The search covers 14 crystals that contain zinc. Its aim is a minimum direct gap of 5.3 eV, within 0.2 eV. Each step is one calculation with HSE06@PBE in GPAW. These calculations start from structures relaxed with r2SCAN.

The following table lists each candidate with its mean atomic mass.

```
candidate      structure  mean atomic mass (u)
MgZnSi2As4           I-4                    56
Zn2Pb2Se3S            Pm                   102
Mg2Zn2SeS3          P3m1                    44
ZnSnAsP               Cc                    72
ZnGa2Se4             I-4                    74
MgZnHgTe3             Cm                   112
Zn2HgTe3            P3m1                   119
Zn6Te4SeS           C222                    84
Mg3ZnSe4          P4/mmm                    57
Mg3ZnSi2Ge2N8         P1                    28
Zn3P2               Ia-3                    52
HfZn2SnO6             R3                    52
Na2ZnSiO4         C222_1                    25
ZnSb                Pbca                    94
```

The choice of candidate follows a rule for crystals that contain zinc. In earlier results, a higher mean atomic mass mostly came with a smaller minimum direct gap.

First, Zn2Pb2Se3S is calculated. It gives 1.7 eV.

The result falls short. Next comes Mg3ZnSi2Ge2N8, with a lower mean atomic mass of 28 u. The calculation gives 4.8 eV.

The value is too low. The search moves to a lower mean atomic mass. For Na2ZnSiO4, with 25 u, the result is 5.2 eV.

With 5.2 eV, Na2ZnSiO4 lies within the tolerance. The search is complete after three runs.